The question is at what strain along [0001] under uniaxial stress the mean nearest-neighbour distance of NbAl10W (P312) equals 2.726 Å, give or take 0.002 Å. Each run is a PBEsol calculation in VASP 6.6.1. The available settings are -3, -2, -1 and 0 %, and no others.

A first run at 0 % comes out at 2.756 Å.

We are too high at the moment. Since stretching a crystal usually moves its atoms apart, −2 % is the sensible next step. It comes out at 2.725 Å.

Close enough to the target of 2.726 Å. The search ends after two runs.

By interpolation between the runs, the exact target of 2.726 Å would lie at about −1.94 %.